# Search for a target surface energy among films with (11-20) faces

Calculations with PBEsol in SIESTA were used to find which of 11 films with (11-20) faces has a surface energy of 2.98 J/m², within 0.10 J/m². We calculated one candidate at a time.

The table below lists the mean nearest-neighbour distance of each candidate, taken from earlier calculations.

```
candidate          crystal structure   film  mean nearest-neighbour distance (Å)
PtTeSe(11-20)                   P3m1  9.8 Å                               2.5283
TaP(11-20)                   WC type  8.3 Å                               2.4761
ZrTiN2(11-20)                  P-6m2  9.2 Å                               2.0889
MgCdTe2(11-20)                   R3m  4.6 Å                               2.7555
Ga2InSbAs2(11-20)               P3m1  4.3 Å                               2.5052
BaSrF4(11-20)                   R-3m  6.5 Å                               2.4760
GaInSb2(11-20)                  P3m1  4.5 Å                               2.6716
Al3Ni(11-20)                    R-3m  8.6 Å                               2.4800
ZnCu(11-20)                     R-3m  7.8 Å                               2.4978
SrCuSb(11-20)               P6_3/mmc  4.5 Å                               2.7069
InN(11-20)                  wurtzite  9.0 Å                               2.1347
```

In earlier results for films with (11-20) faces, crystals whose mean nearest-neighbour distance is larger mostly have a lower surface energy. We rely on this trend when selecting candidates. For the first candidate, MgCdTe2(11-20), the surface energy came out as 0.31 J/m². To raise the result, the next candidate needed a smaller mean nearest-neighbour distance. InN(11-20), with 2.1347 Å, gave 1.44 J/m². The last result fell short of the target. We therefore moved to a smaller mean nearest-neighbour distance and calculated ZrTiN2(11-20) (2.0889 Å), obtaining 2.92 J/m². It is therefore the crystal that was looked for. The search required three runs.